# Finding a crystal with a given electron affinity among films with (001) faces

Among 14 films with (001) faces, we look for one with an electron affinity of 1.875 eV, within 0.200 eV. The electron affinity is calculated for one candidate at a time with PBE in GPAW 26.7.0.

The starting point is the band gap of each candidate, which earlier calculations have already supplied:

```
candidate       crystal structure                     film  band gap (eV)
Sr2ZrHfO6(001)             P2_1/c                    8.8 Å          3.557
KH(001)                         –   11 Å, K at the surface          3.052
NbInO4(001)                  P2/c                    7.8 Å          2.467
HfO2(001)                  P2_1/c                    5.2 Å          4.310
GeO2(001)                    Pbcn                    9.7 Å          2.200
YVO4(001)                  I4_1/a                    8.5 Å          2.630
KClO4(001)                   Pnma                   11.2 Å          5.512
Cs2KI3(001)                     –  11 Å, Cs at the surface          3.834
BiAsO4(001)                I4_1/a                   11.9 Å          2.398
Cs2CdF4(001)               I4/mmm                   22.3 Å          3.975
MgF2(001)                    Pa-3                    5.0 Å          5.688
KF(001)                 rock salt                   10.8 Å          5.152
ZrO2(001)                I4_1/amd                   13.5 Å          3.111
KSbS2(001)                   C2/c                   11.9 Å          1.472
```

Earlier results for films with (001) faces show that those with a larger band gap mostly have a smaller electron affinity. This trend guides the choice among the candidates. Starting with NbInO4(001), we find an electron affinity of 4.094 eV. This is too high, so the next candidate should have a larger band gap: HfO2(001), with 4.310 eV. It gives 2.766 eV. A straight line through the last two results puts the target at a band gap of about 5.547 eV. Of the candidates left, KClO4(001) comes nearest (5.512 eV), and it gives 1.829 eV. With this, the target of 1.875 eV is met within the tolerance, and the search among the crystals is over.